Candidates from 8 crystals that contain potassium are calculated one by one with SCAN in VASP 6.6.1 until one has an effective hole mass of 0.945 mₑ within 0.040 mₑ. All crystal structures were relaxed beforehand with PBEsol. Values of minimum direct gap for all candidates, taken from earlier calculations, are as follows.

\begin{tabular}{lr}
\hline
candidate & minimum direct gap (eV) \\
\hline
KAlSe2 (C2/c) & 3.35 \\
KFeSe2 (C2/c) & 1.05 \\
KCuAgI3 (Pmm2) & 1.99 \\
KAgTe (P4/nmm) & 1.15 \\
KTiBiO4 (P4/nmm) & 2.81 \\
KGaO2 (P6\_3/mmc) & 1.85 \\
CsKCl2 (Cmcm) & 5.22 \\
KScSn2O6 (P4/mmm) & 2.84 \\
\hline
\end{tabular}

The choice uses the trend found earlier for crystals that contain potassium: a larger minimum direct gap mostly comes with a larger effective hole mass. For the first candidate, KCuAgI3, the effective hole mass is 0.839 mₑ. This is too low, so a crystal with a larger minimum direct gap follows: KTiBiO4 (2.81 eV), which gives 0.950 mₑ. The search therefore ends here, with this crystal as the one sought.